**Tuning the lattice parameter b of CuScO2 (R-3m) by varying the share of Sc replaced by In**

For CuScO2 (R-3m), which share of Sc replaced by In gives a lattice parameter b of 3.2301 Å, to within 0.0050 Å? Calculations with LDA+U, run in the unnamed code, will tell us. The runs are restricted to 0, 33.3, 66.7 and 100 %, and no other settings can be used.

The first calculation is made at 0 % and gives 3.1583 Å. At the extreme setting the value is too low. With no setting further out to try, the search has to continue on the opposite side, and 66.7 % is the next candidate. Its result is 3.2285 Å. The target of 3.2301 Å is met within the tolerance, and the search ends here.